# Setting the band gap of Bi2Te2Se (single layer) by varying the biaxial strain in its plane

At which biaxial strain in its plane does the band gap of Bi2Te2Se (single layer) reach 0.94 eV, within 0.01 eV? Calculations with PBEsol in VASP 6.6.1 answer this. Runs can only be done at -2, -1, 0, +1 and +2 %. Nothing in between is available.

A first run at +1 % gives a value of 0.78 eV.

Too low so far, and one run alone gives no direction. At -1 %, the second run yields 0.88 eV.

A straight line through the two latest runs crosses the target at about -2.2 %. The run at -2 %, nearest to this, gives 0.94 eV.

That is close enough to the target of 0.94 eV, so the search stops here after three runs.

For reference, the runs are collected here in the order in which they were carried out.

```
strain (%)  band gap (eV)
1                    0.78
-1                   0.88
-2                   0.94
```